### How to find the biaxial strain in the (001) plane that gives TiO2 (Pbca) a wanted effective electron mass

Using PBEsol in Quantum ESPRESSO, we calculate the effective electron mass of TiO2 (Pbca) at several settings of the biaxial strain in the (001) plane, looking for the one that gives 1.606 mₑ within 0.010 mₑ. Runs are available at -0.5, 0, +0.5 and +1 % and at no other settings.

Our starting point is -0.5 %, which gives 1.394 mₑ.
The value from the first run, made at the end of the range, is too low. The remaining settings all lie on one side, so +0.5 % comes next. It yields 1.533 mₑ.
Drawing a straight line through the last two results, we expect the target near +1.03 %. We run at +1 %, the closest setting we can use, and get 1.600 mₑ.
We are now close enough to the target of 1.606 mₑ, and the search is complete after three runs.